# Selecting from crystals that contain selenium by mean nearest-neighbour distance

Among 14 crystals that contain selenium, the search looks for a mean nearest-neighbour distance of 2.36 Å, within 0.03 Å. Each candidate receives its own calculation with LAK in VASP.

For every candidate, the mean atomic mass is already known and appears in the table.

| candidate | mean atomic mass (u) |
|---|---|
| NaYSe2 (R-3m) | 67.46 |
| Be4SeS3 (P-43m) | 26.40 |
| PbSe (rock salt) | 143.09 |
| InAgSe2 (I-42d) | 95.16 |
| BeCd3Se4 (P-43m) | 82.77 |
| Hg2TeSe (P-4m2) | 151.94 |
| Bi2SeO2 (I4/mmm) | 105.79 |
| IrSbSe (P2_13) | 130.98 |
| MgCdSeS (Pmm2) | 61.94 |
| Ca2TeSe (P4/mmm) | 71.68 |
| LiAlSe2 (R3m) | 47.97 |
| BiPSe4 (Cmcm) | 92.64 |
| NaNbSe2 (P6_3/mmc) | 68.46 |
| BeSe (zinc blende) | 43.99 |

Earlier results for crystals that contain selenium show that those with a higher mean atomic mass mostly have a larger mean nearest-neighbour distance. This guides the choice of candidates.

MgCdSeS comes first and gives 2.53 Å. Since the value lies above the target, the search picks BeSe, whose mean atomic mass of 43.99 u is lower. It gives 2.25 Å. A straight line through the last two results reaches the target at a mean atomic mass near 51.04 u. Nearest among those left is LiAlSe2 (47.97 u), with a result of 2.37 Å. This crystal meets the target of 2.36 Å, so no further candidate follows.